We search 13 crystals that contain silicon for a minimum direct gap of 5.15 eV, with a tolerance of 0.20 eV. Candidates are calculated one by one using r2SCAN in VASP 6.6.1. Known values of the mean nearest-neighbour distance from earlier calculations are given for all candidates in the table below.

```
candidate     structure  mean nearest-neighbour distance (Å)
ZnSiP2            P-4m2                                2.291
Si10GeSn5            P2                                2.461
Ca3SiTe           P-6m2                                3.111
Si3SnO8            Cmmm                                1.804
Ba2TiSiO6         Fm-3m                                2.055
SiP2O7           P6_3/m                                1.540
SiGeO4               Pc                                1.658
Zr3Si3N8             C2                                1.798
Mg2Si      antifluorite                                2.740
Hf2SiGeO8           I-4                                1.786
Si7SnC8              Cm                                1.892
SiPb2Se4         P2_1/c                                2.459
ZrSiO4           I4_1/a                                1.734
```

The search is guided by earlier results for crystals that contain silicon: where the mean nearest-neighbour distance is larger, the minimum direct gap is mostly smaller. For ZnSiP2, the first candidate, the calculation gives 1.01 eV. The value is too low. SiP2O7, with a smaller mean nearest-neighbour distance of 1.540 Å, comes next and gives 7.02 eV. Drawing a straight line through the last two results gives a mean nearest-neighbour distance of about 1.774 Å for the target. Next, then, is Hf2SiGeO8 (1.786 Å), with 5.29 eV. The search ends with this crystal, which meets the target after three runs.